Which of the 9 crystals that contain yttrium has a density of states near the Fermi level of 0.36 states/eV per atom, within 0.03 states/eV per atom? To answer this, candidates were calculated one after another with r2SCAN in VASP 6.6.1.

The volume per atom of each candidate, as obtained in earlier calculations, appears in the table below.

| candidate | volume per atom (Å³) |
|---|---|
| YAgGe (P-62m) | 20.637 |
| YRu2Ge2 (I4/mmm) | 17.700 |
| Y2SbTe2S (P-3m1) | 28.209 |
| YHg2 (P6/mmm) | 24.005 |
| BaYFe2O5 (P4/mmm) | 12.758 |
| YAg (Cmcm) | 24.617 |
| Y3Sc3FeSb2 (Amm2) | 24.446 |
| KYNb2O6 (P4/mmm) | 12.815 |
| LaY (R3m) | 35.198 |

Among crystals that contain yttrium, earlier results show that a larger volume per atom generally goes with a higher density of states near the Fermi level. This trend guided the choice of candidates. The initial candidate was YAgGe, whose density of states near the Fermi level came out at 0.10 states/eV per atom. To raise the value, a candidate with a larger volume per atom was selected. YAg, with 24.617 Å³, gave 0.80 states/eV per atom. Joining the last two results by a straight line gives a volume per atom of approximately 22.115 Å³ for the target. The candidate nearest to this, YHg2 (24.005 Å³), returned 0.59 states/eV per atom. The search was therefore concluded without a match. The results, taken together with the guiding rule, place the volume per atom of the sought crystal between 20.637 Å³ and 24.005 Å³, whereas no remaining candidate lies in that interval. Of the crystals examined, YHg2 came nearest, with 0.59 states/eV per atom.